The question was at which strain along [100] under uniaxial stress the uniaxial stress of Ti2CN (P4/mmm) would be 2.2 GPa, with a tolerance of 0.5 GPa. It was answered by runs with GFN1-xTB in tblite. The available settings were limited to -1.6, -0.8, +0.8 and +1.6 %, and no runs were made at other values.

At -1.6 %, the starting point, the result was -5.3 GPa. It was known that more stretching needs more tensile stress. As the value was too low, -0.8 % was chosen next, and it gave -2.6 GPa. A straight line through the last two runs reached the target at about +0.62 %. The nearest available setting, +0.8 %, gave 2.5 GPa. This met the tolerance, and the search stopped after three runs.